Dependence of the mean nearest-neighbour distance of Be4Te3Se (P-4m2) on pressure

Calculations with mBEEF in VASP were used to find the pressure at which Be4Te3Se (P-4m2) has a mean nearest-neighbour distance of 2.343 Å, within 0.004 Å. The accessible settings are restricted to 0, 2, 4 and 6 GPa.

At 4 GPa, the first calculation gave 2.330 Å. So far the result is too low. It is known that pressure usually brings the atoms closer together. The search therefore moves to 2 GPa. There the value is 2.351 Å. No available setting meets the tolerance. The results for 2 GPa and 4 GPa, two adjacent settings, lie on either side of 2.343 Å. The better of these is 2 GPa, giving 2.351 Å. Interpolating linearly between them, the target would be reached at about 2.8 GPa.